## Strain along [001] under uniaxial stress needed for a chosen volume per atom in TaNb3As2P2 (Pmm2)

Which strain along [001] under uniaxial stress brings the volume per atom of TaNb3As2P2 (Pmm2) to 16.864 Å³? We accept results within 0.010 Å³. Each run is done with UPET 0.3.1 at the PET-OMat-S level. The list of possible settings is fixed: -1.2, 0, +1.2 and +2.4 %. Runs at other settings are not possible.

The first run, at +2.4 %, gives 17.144 Å³. The search stands at a value that is too high. It is known that stretching a crystal usually gives it more volume. Following that, the next setting is 0 %. It gives 16.964 Å³. From a linear estimate, the target lies at about -1.3 %. We pick -1.2 %, the nearest available setting, and get 16.862 Å³. That is close enough to 16.864 Å³. We stop after three runs.